## Selection by density of states near the Fermi level within crystals of space group C2/m

This section reports on a search among 10 crystals of space group C2/m for one with a density of states near the Fermi level of 0.118 states/eV per atom, with a tolerance of 0.007 states/eV per atom. Each candidate is calculated in turn with PW91 in VASP. The structures used here were relaxed beforehand with PBE.

For all candidates the mean atomic mass is available in advance. The values are as follows.

```
candidate  mean atomic mass (u)
Hf3TiN4                    79.9
Ge3Sn4                     99.0
ZrHfN2                     74.4
In4Sn                     115.6
CrFeB8                     19.4
Pt4Ge3                    142.6
Si4Ge3                     47.2
MnCo                       56.9
Sr2HfRuO6                  55.1
Ga4Ge3                     71.0
```

For crystals of space group C2/m, a higher mean atomic mass has mostly been accompanied by a higher density of states near the Fermi level in earlier results. This relation is used to direct the search.

The first candidate is Sr2HfRuO6, whose density of states near the Fermi level comes out as 0.293 states/eV per atom. Since the value exceeds the target, the next candidate was chosen with a lower mean atomic mass. This is Si4Ge3, at 47.2 u, and the result was 0.330 states/eV per atom. The result for Si4Ge3 did not follow the rule of thumb and moved away from the target. The mean atomic mass is therefore not the sole determinant, and the search continues. As the value is too high, the search moved to a lower mean atomic mass, taking CrFeB8 (19.4 u). The outcome was 0.116 states/eV per atom. This crystal meets the requirement, and the search is accordingly closed.